Which of the crystals that contain gallium has the wanted Fermi velocity?

The task is to find, among 11 crystals that contain gallium, a crystal whose Fermi velocity is 10.6 ×10⁵ m/s, to within 0.3 ×10⁵ m/s. Each candidate is calculated in turn with LDA in GPAW. The crystal structures were relaxed beforehand with PBE, a different method from the one used for these values. The mean atomic mass is already known for every candidate and is listed in the table below.

<table>
<tr><th>candidate</th><th>mean atomic mass (u)</th></tr>
<tr><td>GaInSbN (Pmm2)</td><td>80</td></tr>
<tr><td>GaAlSb2 (Cm)</td><td>85</td></tr>
<tr><td>GaTlBi2 (P4/mmm)</td><td>173</td></tr>
<tr><td>GaAgAu2 (P-6m2)</td><td>143</td></tr>
<tr><td>AlGaAsN (P3m1)</td><td>46</td></tr>
<tr><td>GaCuO2 (P3m1)</td><td>41</td></tr>
<tr><td>GaCuSe2 (P3m1)</td><td>73</td></tr>
<tr><td>Zn2GaNi (P4/mmm)</td><td>65</td></tr>
<tr><td>Ga2NiAg (Amm2)</td><td>77</td></tr>
<tr><td>Ga2CoAg (Amm2)</td><td>77</td></tr>
<tr><td>AlGaCo2 (P4/mmm)</td><td>54</td></tr>
</table>

The choice is guided by earlier results for crystals that contain gallium. In these, a higher mean atomic mass mostly comes with a higher Fermi velocity.

The search starts with Ga2NiAg, which gives 6.9 ×10⁵ m/s. Below the target: a higher mean atomic mass is needed, and GaAgAu2, at 143 u, gives 10.6 ×10⁵ m/s. That is close enough to 10.6 ×10⁵ m/s, and the search ends with this crystal.